Calculations with PBEsol in Quantum ESPRESSO 7.5, made one candidate at a time, are used to find which of 9 crystals of space group I-4 reaches a band gap of 1.9 eV, within 0.1 eV. Before any of these values were calculated, the structures were relaxed using PBE.

What we do know beforehand is the mean atomic mass of every candidate, as follows.

| candidate | mean atomic mass (u) |
|---|---|
| Si5PbN8 | 33 |
| SrCaWMoO8 | 45 |
| Cu2HgSiTe4 | 108 |
| AlGaCu2Se4 | 67 |
| Cu2HgSiS4 | 61 |
| Si5GeN8 | 23 |
| Cu2HgSiSe4 | 84 |
| BaSrCuWO6 | 57 |
| ZnIn2Se4 | 87 |

Among crystals of space group I-4, a higher mean atomic mass has usually gone together with a smaller band gap. That pattern steers the search.

First up is AlGaCu2Se4: its band gap comes out at 0.3 eV. The last result is too low. Going to a lower mean atomic mass means Si5PbN8, with 33 u, and its result is 1.9 eV. This is the crystal being sought, so the search ends here.